Searching crystals of three elements for a target bulk modulus

Which of 10 crystals of three elements has a bulk modulus of 152 GPa, within 6 GPa? We calculate the bulk modulus for one candidate at a time with PET-MAD-S 1.6 in UPET.

The following table gives the mean nearest-neighbour distance of the candidates, taken from earlier calculations.

| candidate | structure | mean nearest-neighbour distance (Å) |
|---|---|---|
| ThBrN | P4/nmm | 2.6748 |
| Li3AuBr4 | I4/mmm | 2.7143 |
| Ga3In5N8 | Cmm2 | 2.0474 |
| Zr6CN5 | C2/m | 2.2910 |
| TaNb3P4 | C2 | 2.5373 |
| GaIn4Bi5 | R3m | 2.8669 |
| TaIrGe | half-Heusler | 2.5960 |
| Ta2SeS | P-6m2 | 2.5307 |
| In5As4N | R3m | 2.4909 |
| Al5As3P2 | R3m | 2.4067 |

Within crystals of three elements, earlier results show that the bulk modulus is mostly lower when the mean nearest-neighbour distance is larger. Candidates are chosen with this in mind. Starting with Al5As3P2, we get 72 GPa. The value is too low. Ga3In5N8, with a smaller mean nearest-neighbour distance of 2.0474 Å, comes next and gives 155 GPa. With this result the target of 152 GPa is met, and the search among the crystals is complete.